Among 12 crystals that contain aluminium, a crystal with a maximum zone-centre phonon frequency without LO shift of 614.61 cm⁻¹, within 20.00 cm⁻¹, was sought by calculating the maximum zone-centre phonon frequency without LO shift of one candidate after another with PET-OMat-S in UPET. The table below lists the candidates together with their mean nearest-neighbour distance, taken from earlier calculations.

| candidate | structure | mean nearest-neighbour distance (Å) |
|---|---|---|
| Al4SbAs2P | Cm | 2.458 |
| YAlN2 | I4_1/amd | 2.048 |
| Sc5Al3N8 | C2/m | 2.145 |
| YSc2AlN4 | I-4m2 | 2.191 |
| AlGa2As3 | Cm | 2.486 |
| LaScAl2O6 | I-42m | 1.989 |
| Sc5AlN6 | P31m | 2.065 |
| Li2AlNiO4 | C2/m | 1.942 |
| AlCu | P4/mmm | 2.620 |
| AlFeNiAg | F-43m | 2.615 |
| Al4Ni3Cu2Pt | P3m1 | 2.412 |
| Al2GaInSb4 | P-4m2 | 2.724 |

The choice was guided by earlier results for crystals that contain aluminium, in which a larger mean nearest-neighbour distance usually accompanied a lower maximum zone-centre phonon frequency without LO shift.

A calculation for AlCu, the first candidate, yields 255.88 cm⁻¹. This is too low, so a crystal with a smaller mean nearest-neighbour distance is taken next: Sc5AlN6, with a mean nearest-neighbour distance of 2.065 Å. It gives 650.59 cm⁻¹. From the last two results, a linear estimate points to a mean nearest-neighbour distance of about 2.116 Å. Among the crystals not yet calculated, Sc5Al3N8 lies nearest, at 2.145 Å, and gives 696.40 cm⁻¹. Against the general tendency, Sc5Al3N8 lies further from the target, indicating that other factors besides the mean nearest-neighbour distance play a part. Since the value exceeds the target, the next candidate is YSc2AlN4, whose mean nearest-neighbour distance is larger at 2.191 Å. Its result is 614.92 cm⁻¹. Its result meets the target of 614.61 cm⁻¹ within the tolerance, which identifies it as the crystal sought.